It is to be found which of 11 crystals that contain aluminium reaches a bulk modulus of 82.7 GPa to within 2.0 GPa. For this, PET-OMat-S calculations in UPET 0.3.1 are run on one candidate at a time. The following table lists the volume per atom of the candidates, taken from earlier calculations.

| candidate | volume per atom (Å³) |
|---|---|
| ZrHfAlPt (F-43m) | 18.4 |
| AlBSbN (R3m) | 14.9 |
| Al3GaInBP6 (Cm) | 20.0 |
| Zn2AlCuSe4 (I-42m) | 22.9 |
| Al3GaCu2 (Pmmm) | 16.4 |
| YAl2 (cubic Laves) | 20.4 |
| AlGa2InSb4 (Pm) | 31.7 |
| Al4Ni2AgRu (P4/mmm) | 13.5 |
| AlGa5As2P4 (P3m1) | 22.2 |
| Y2AlAg5 (R-3m) | 20.4 |
| AlGa3SbAs2P (Cm) | 24.5 |

Among crystals that contain aluminium, a larger volume per atom has mostly been found together with a lower bulk modulus in earlier results. The choice of the next candidate is guided by this.

A first calculation was made for AlBSbN, giving 105.2 GPa. The last result lies above the target, which points to a crystal with a larger volume per atom. Al3GaInBP6, at 20.0 Å³, produces 81.9 GPa. Since this crystal meets the target, it is taken as the result of the search, which required two runs.